Calculations with MACE-MPA-0, performed in MACE 0.3.16, are used to locate the share of Mg replaced by Ca at which Mg4CdO5 (Immm) has a density of 4.35 g/cm³, within 0.02 g/cm³. Calculations are available only at the following settings: 0, 25, 50, 75 and 100 %.

Starting at 75 % gives a value of 4.26 g/cm³. The value falls short of the target. Since one point alone gives no direction, a further run follows at 25 %, yielding 4.43 g/cm³.

The two latest results, joined by a straight line, suggest about 49 %. At 50 %, the closest available value, the calculation gives 4.36 g/cm³. This meets the target within the tolerance, and three runs were needed in all.

The following table summarises each of these runs in turn, from the first to the last.

```
share replaced (%)	density (g/cm³)
75	4.26
25	4.43
50	4.36
```